## Finding the biaxial strain in the (0001) plane at which HfWN2 (P-6m2) reaches a target mean nearest-neighbour distance

The aim is to find the biaxial strain in the (0001) plane at which HfWN2 (P-6m2) has a mean nearest-neighbour distance of 2.200 Å, to within 0.002 Å. I use r2SCAN in VASP. I can run calculations only at the following settings: -2.4, -1.2, 0, +1.2 and +2.4 %.

My first run is at 0 %. It gives 2.183 Å. So far the result is too low. Because stretching a crystal usually moves its atoms apart, the next run used +1.2 %. It gives 2.192 Å. A straight line through the last two runs reaches the target at about +2.3 %. The nearest available setting is +2.4 %, which gives 2.201 Å. It matches the target of 2.200 Å within the tolerance. Search complete.